Crystals with the half-Heusler structure screened by transverse speed of sound

Target: a transverse speed of sound of 3.355 km/s within 0.080 km/s. Candidates: 13 crystals with the half-Heusler structure. Calculations: MACE-MPA-0, MACE 0.3.16, one at a time.

Volume per atom of the candidates, from earlier calculations:

| candidate | volume per atom (Å³) |
|---|---|
| VNiSi | 13.718 |
| ScNiSb | 19.004 |
| LuNiBi | 21.884 |
| GdNiBi | 23.280 |
| LuAuSn | 24.397 |
| DyPtBi | 25.299 |
| ScNiAs | 16.426 |
| ZrPtGe | 19.816 |
| MgAlAu | 20.237 |
| NiMoSi | 14.579 |
| CoMoSi | 14.324 |
| PtMoSi | 16.895 |
| ZnGaAu | 19.273 |

In earlier results for crystals with the half-Heusler structure, the transverse speed of sound is mostly lower where the volume per atom is larger. This is used to select among the candidates.

First candidate: ZrPtGe, with a transverse speed of sound of 2.357 km/s. The result falls short of the target. Next: NiMoSi, whose volume per atom is smaller (14.579 Å³). Result: 2.647 km/s. Too low. Next candidate, smaller in volume per atom: VNiSi (13.718 Å³), with 3.314 km/s. This meets the target of 3.355 km/s, so the search ends with this crystal.